Among 12 crystals of space group P3m1, one with an effective hole mass of 0.76 mₑ to within 0.03 mₑ is sought. Each candidate in turn is calculated with LAK in VASP 6.6.1. The geometries come from an earlier relaxation with PBEsol. The band gap of every candidate is known from previous calculations and is collected in the following table.

| candidate | band gap (eV) |
|---|---|
| AlIn2AsP2 | 1.6 |
| Zn3Be3Se5S | 3.2 |
| Sc2AlGaN4 | 3.6 |
| ScBN2 | 2.5 |
| ScAlGaN3 | 2.0 |
| Zn3Cd3Se5S | 1.6 |
| Cd5HgSeS5 | 1.2 |
| AlBN2 | 5.2 |
| Al7InN8 | 2.1 |
| Zn6TeS5 | 1.0 |
| GaIn7N8 | 0.5 |
| YAl4InN6 | 2.3 |

Among crystals of space group P3m1, a larger band gap has mostly gone together with a larger effective hole mass in earlier results, and the choice of candidates follows this trend.

First, ScBN2 is calculated. Its effective hole mass comes out as 1.05 mₑ. Too high a result calls for a smaller band gap. The choice falls on Al7InN8, whose band gap is 2.1 eV, and it gives 0.88 mₑ. The value exceeds the target, so the search moves to a smaller band gap, taking ScAlGaN3 (2.0 eV). Its result is 0.74 mₑ. This crystal meets the target, and the search ends after three runs.